Sought is the one among 15 crystals that contain niobium whose Debye temperature equals 349 K within 10 K. Each candidate is calculated in turn with HSE06 using the unnamed code. Listed below is the volume per atom for each candidate, as found in earlier calculations.

| candidate | volume per atom (Å³) |
|---|---|
| NbAl5Ir2 (I4/mmm) | 14.84 |
| NbRhIr2 (P4/mmm) | 14.47 |
| Nb2CuSi2 (Immm) | 14.46 |
| NbMoSi (P-62m) | 15.16 |
| NbAu3 (P4/mmm) | 17.41 |
| TaNbN (P4/nmm) | 12.96 |
| NbCu6Mo (P4/mmm) | 13.00 |
| NbV3C4 (Pm-3m) | 9.37 |
| Nb2Ru (I4/mmm) | 16.31 |
| NbO2 (I4_1/a) | 11.62 |
| TiNbAl2 (P4/mmm) | 16.30 |
| NbMo3 (Fm-3m) | 15.87 |
| NbCo2Rh (P4/mmm) | 12.48 |
| HfNb3CN3 (Pm-3m) | 10.90 |
| TaNb2Mo3 (P4/mmm) | 16.46 |

Since earlier results for crystals that contain niobium show a lower Debye temperature mostly where the volume per atom is larger, the candidates are chosen with this in mind.

Starting with NbAu3, the calculation gives 217 K.

Since the result is too low, the next candidate has a smaller volume per atom. NbMo3, with 15.87 Å³, gives 450 K.

A straight line through the last two results puts the target at a volume per atom of about 16.54 Å³. Of the candidates left, TaNb2Mo3 comes nearest (16.46 Å³), and it gives 324 K.

Next is Nb2Ru, with a volume per atom of 16.31 Å³, closest among the remaining candidates to the estimate of 16.34 Å³ from a straight line through the last two results. It gives 358 K.

Since the result falls within the tolerance of the target, this crystal is the answer and the search ends.